**Finding the biaxial strain in the (001) plane that gives HfTaC2 (Cm) a chosen mean nearest-neighbour distance**

At which biaxial strain in the (001) plane does the mean nearest-neighbour distance of HfTaC2 (Cm) reach 2.2516 Å, within 0.0020 Å? Calculations with MACE-MPA-0 in MACE 0.3.16 answer this. Calculations can be run only at the settings -3, -2, -1 and 0 %, so the answer has to be taken from among these values.

The search starts at -1 %, with a result of 2.2414 Å. It is known that stretching a crystal usually moves its atoms apart. As the value obtained so far is too low, the search moves to 0 %, and the result there is 2.2524 Å. This is within the tolerance of the target, so the search ends after two runs.